The question was which biaxial strain in the (11-20) plane brings the density of CdHgAsI (R3m) to 5.94 g/cm³, give or take 0.01 g/cm³. I answered it with PBE runs in Quantum ESPRESSO. Keep in mind that the settings are limited to 0, +0.75, +1.5 and +2.25 %.

The first run, at +0.75 %, gave 6.00 g/cm³. We are too high at this point. It is known that stretching a crystal usually lowers its density. That points to +1.5 %, which gives 5.94 g/cm³. This lies within the tolerance of the target. The search took two runs.